BiSbSe3 (single layer): finding the biaxial strain in its plane for a given ionisation energy

The task is to find the biaxial strain in its plane at which BiSbSe3 (single layer) has an ionisation energy of 5.646 eV, within 0.008 eV. The runs use PBEsol in VASP. Runs can be made only at 0, +1.2, +2.4 and +4.8 %. Settings in between cannot be run.

At 0 %, the first run gives 5.566 eV. A value that is too low at an end setting leaves one direction open. The search takes that direction. +1.2 % gives 5.604 eV. Draw a straight line through the last two results. It meets the target at roughly +2.5 %. Next run: +2.4 %, giving 5.647 eV. At +2.4 %, 5.647 eV. The target of 5.646 eV is reached.